We search for the strain along [001] under uniaxial stress that brings the maximum zone-centre phonon frequency without LO shift of TiAl2Ni (I4/mmm) to 350.72 cm⁻¹ within 0.60 cm⁻¹, using PBE in the unnamed plane-wave code. The available runs cover 0, +1.5, +3 and +4.5 % and no settings in between.

We start at +4.5 % and obtain 354.13 cm⁻¹. The search opens at the extreme end of the range, and the result there is too high. That leaves settings on one side only. We run +3 % next and obtain 350.85 cm⁻¹. This is close enough to 350.72 cm⁻¹ to meet the tolerance, so no further runs follow.